Using VASP 6.6.1 and LDA, the band gap is calculated for candidates from a set of 11 crystals of space group Cmc2_1, one at a time, until a value within 0.1 eV of 4.7 eV is found. Prior to these calculations, all structures were relaxed with PBE. Candidates and their known mean atomic mass:

\begin{tabular}{lr}
\hline
candidate & mean atomic mass (u) \\
\hline
Sc2ZrGeO7 & 33.3 \\
Sc2ZrSiO7 & 29.2 \\
WP2 & 81.9 \\
Ag2GeS3 & 64.1 \\
CsAlH4 & 27.3 \\
Ge2N2O & 37.9 \\
Rb2S3 & 53.4 \\
Sc2ZrHfO7 & 42.9 \\
La2Ti2O7 & 44.1 \\
Ag2CS3 & 54.0 \\
Si2N2O & 20.0 \\
\hline
\end{tabular}

Earlier results for crystals of space group Cmc2_1 show that those with a higher mean atomic mass mostly have a smaller band gap. This guides the choice of candidates.

For CsAlH4, the first crystal calculated, the band gap comes out as 2.5 eV.

Below target. Selecting a lower mean atomic mass: Si2N2O, mean atomic mass 20.0 u, result 4.7 eV.

This crystal is the one sought, and the search ends.